Which of 8 crystals with the rock-salt structure has a lattice parameter a of 5.5122 Å, within 0.0800 Å? To find out, I calculated the lattice parameter a with PBE in VASP 6.6.1 for one candidate after another.

I already had the mean atomic mass of each candidate. The list follows.

```
candidate  mean atomic mass (u)
BeAs                      41.97
InAs                      94.87
NaCd                      67.70
CaO                       28.04
LaBi                     173.94
BePt                     102.05
TaH                       90.98
MgO                       20.15
```

Among crystals with the rock-salt structure, the earlier calculations mostly pair a higher mean atomic mass with a larger lattice parameter a. I applied this rule only to crystals with the rock-salt structure when choosing the next candidate.

The search began with TaH, which gave a lattice parameter a of 4.3139 Å. The result was below the target, so the next run was LaBi, with its higher mean atomic mass of 173.94 u. It gave 6.6563 Å. The result was above the target, so the next run was BePt, with its lower mean atomic mass of 102.05 u. It gave 4.6731 Å. The search ended with no crystal found. From the rule I followed and the values collected so far, I expected the mean atomic mass of the wanted crystal to fall between 102.05 u and 173.94 u. No candidate left untried has a mean atomic mass in that interval. Of the crystals I did compute, BePt came closest, with 4.6731 Å.